## Tuning the maximum zone-centre phonon frequency without LO shift of ZrRu3C (Pm-3m) by pressure

The aim here is to find the pressure at which ZrRu3C (Pm-3m) has a maximum zone-centre phonon frequency without LO shift of 577 cm⁻¹, to within 1 cm⁻¹. The runs were done with PBEsol in VASP. Calculations are available only at the following settings: 0, 2, 4 and 6 GPa.

Starting from 0 GPa, the first result is 549 cm⁻¹. The first run sat at one end of the available settings and its value came out too low. That leaves only the settings on one side, so the next run uses 4 GPa, which gives 568 cm⁻¹. A straight-line estimate through the last two runs lands at about 5.9 GPa. Since 6 GPa is the nearest available setting, that was run next, giving 577 cm⁻¹. This is within the tolerance of the target, so the search stops here after three runs.